Among 10 crystals that contain tantalum, one is sought whose refractive index at 589 nm lies within 0.07 of 2.40. Each candidate is calculated in turn with PBEsol in GPAW 26.7.0.

For each candidate, the band gap is already available from previous calculations, as follows.

```
candidate  structure  band gap (eV)
TaP           I4_1md            0.0
Ta3NbAl12      Im-3m            0.0
TaRuPb2O6     P4/mmm            0.0
Ta2Ni5Pd5       Pmmm            0.0
LaTaSn2O6      Fm-3m            1.2
Zr2TiTaN2       Amm2            0.0
TaTlF8          Amm2            1.7
TaAlPb2O6     P4/mmm            1.4
TaFePb2O6     P4/mmm            0.0
Y2TaNbO8          P2            3.5
```

Earlier results for crystals that contain tantalum show that those with a larger band gap mostly have a lower refractive index at 589 nm. This guides the choice of candidates.

TaRuPb2O6 is calculated first, giving a refractive index at 589 nm of 3.30. Since the value lies above the target, TaTlF8 is chosen for its larger band gap of 1.7 eV. Its result is 1.84. Joining the two latest results by a straight line places the target near a band gap of 1.0 eV. LaTaSn2O6, with 1.2 eV, is the nearest remaining candidate and yields 3.24. On a linear estimate the target corresponds to a band gap of about 1.5 eV. Among those left, TaAlPb2O6 lies closest with 1.4 eV. Its result is 2.81. Search concluded without a match. On the results so far and the selection rule, the sought crystal should have a band gap between 1.4 eV and 1.7 eV, yet none of the remaining candidates falls within that interval. The closest value obtained was that of TaAlPb2O6, at 2.81.